This section searches 11 crystals that contain aluminium for a crystal with a band gap of 5.91 eV, to within 0.10 eV. Each candidate in turn is calculated in VASP with revTPSS. Geometries were taken from an earlier relaxation with PBE.

The table below lists the mean atomic mass of each candidate, which is already known.

| candidate | structure | mean atomic mass (u) |
|---|---|---|
| ZnAlGaO4 | R3m | 32 |
| AlInCdO4 | Imma | 45 |
| K2AlAuI6 | P4/mmm | 106 |
| LaAl2P | P6_222 | 56 |
| ZnAl4CdO8 | F-43m | 30 |
| YAlBN3 | P3m1 | 28 |
| AlPO4 | P3_121 | 20 |
| InAlN2 | P3m1 | 42 |
| TiNbAl2Pt4 | P4/mmm | 122 |
| TiNbAl2Ru4 | P4/mmm | 75 |
| AlCoNi | P3m1 | 48 |

Within crystals that contain aluminium, earlier results show the band gap mostly falling as the mean atomic mass rises, so that a higher mean atomic mass points to a smaller band gap. This guides the selection.

1. The first candidate is AlCoNi, whose band gap comes out at 0.00 eV.
2. With the last value too low, AlPO4 is taken next, as its mean atomic mass (20 u) is lower. The calculation yields 5.85 eV.

With this result inside the tolerance, the search among the crystals stops here.